## Finding the share of Na replaced by Li that gives NaCNO (R3m) a target lattice parameter a

For NaCNO (R3m), the share of Na replaced by Li is varied until the lattice parameter a reaches 5.841 Å within 0.070 Å. All runs use PBE in VASP 6.6.1. The workflow accepts 0, 33.3, 66.7 and 100 % as settings and no others.

The first run, at 66.7 %, gives 6.050 Å. The result lies above the target. To find the direction, a second run at 100 % is needed, and it gives 5.714 Å. Between 66.7 % and 100 % the result passes the target of 5.841 Å, but both values stay outside the tolerance and no further setting is available. The best result is 5.714 Å, at 100 %. A straight line through the two results reaches the target at about 87 %.